We search for the pressure that brings the volume per atom of CrPtTe4 (P2/m) to 25.001 Å³. The tolerance is 0.200 Å³. All runs use rev-vdW-DF2 in VASP 6.6.1. We can run at 0, 2, 4 and 8 GPa. No other settings are possible.

The search begins with a run at 0 GPa, which gives 25.484 Å³. The current value is too high. The next setting follows from physics, because pressure lowers the volume per atom. We choose 4 GPa. It yields 23.876 Å³. By a linear estimate, the target lies at about 1.2 GPa. The next run is at 2 GPa, the nearest available setting. It yields 24.577 Å³. Between 0 GPa and 2 GPa the result passes the target of 25.001 Å³. Still, neither setting comes within the tolerance. We report 2 GPa, with 24.577 Å³, as the closest. The target would be reached at about 1.1 GPa on a straight line between them.